The question is at which shear strain between [110] and [001] the minimum direct gap of SrTiO3 (I4/mcm) reaches 1.920 eV, within 0.002 eV. We answer it with PBEsol calculations in VASP 6.6.1. The available runs are at 0, +1.5, +3 and +4.5 % only.

We start at +4.5 % and get 1.843 eV. The first run used a setting at the end of the range. Its result was too low. Only settings on one side remain. The next run uses +3 %. It gives 1.886 eV. Fit a straight line to the last two results and the target lands at roughly +1.8 %. At +1.5 %, the nearest setting, we get 1.912 eV. That step went the right way but not far enough, so we go on to 0 %. It gives 1.924 eV. The two neighbouring settings 0 % and +1.5 % give results on either side of 1.920 eV, and both are outside the tolerance. 0 % is the nearer of the two, with 1.924 eV. If we connect the two results with a straight line, it meets 1.920 eV at about +0.5 %.